Which strain along [0001] under uniaxial stress yields a c-axis Drude plasma energy of 5.06 eV (within 0.03 eV) for CuPt (R-3m)? We answer with PBEsol calculations in Quantum ESPRESSO. Only 0, +1.5, +3 and +4.5 % are available as settings for the runs.

The search begins at +1.5 %, which gives 5.26 eV. That is too high, and one run does not show which way to go, so we try +3 %. It gives 5.49 eV.

Through the last two results, a straight line hits the target near +0.2 %. At 0 %, the nearest setting we can use, we get 5.05 eV. The result meets the target 5.06 eV within the tolerance, and we stop here after three runs.